Which of 14 crystals that contain tellurium has a minimum direct gap of 1.17 eV, within 0.05 eV? We calculate the minimum direct gap with HSE06+D3(BJ) in VASP, one candidate at a time. Before these calculations, all structures were relaxed with r2SCAN+D3(BJ). The mean atomic mass of the candidates is already available and is listed here.

```
candidate,structure,mean atomic mass (u)
Ga2TeSe,R3m,86.5
HfTeSe,P2_1/m,128.4
GaTe,C2/m,98.7
AlGeTe3,P-31m,96.5
Al2TeSe,R3m,65.1
Sb4Te3Se3,C2/m,110.7
HfTeSe,C2/m,128.4
Te2C,Pbcn,89.1
Sn4TeS7,P3m1,68.9
W2TeS3,C2/m,98.6
InTe,R-3m,121.2
In2TeSe,R3m,109.1
InTe,P-6m2,121.2
Bi2TeSe2,C2/m,140.7
```

We can use what earlier results tell us about crystals that contain tellurium. In these, the ones with a higher mean atomic mass mostly have a smaller minimum direct gap, and this steers the search.

1. First up is InTe (R-3m). Its minimum direct gap is 0.92 eV.
2. The result is below the target. We therefore move to a lower mean atomic mass and try Sb4Te3Se3 (110.7 u), which gives 0.24 eV.
3. Sb4Te3Se3 did not behave as the rule of thumb suggested: its result moved away from the target. So the mean atomic mass is not the whole story, and we keep searching. We are too low, which points to a crystal with a lower mean atomic mass. With 68.9 u, Sn4TeS7 fits, and it gives 1.55 eV.
4. Drawing a straight line through the last two results, we expect the target near a mean atomic mass of 81.0 u. The closest remaining candidate is Ga2TeSe, at 86.5 u, which gives 1.20 eV.

That makes this crystal the one we wanted, and the search is done.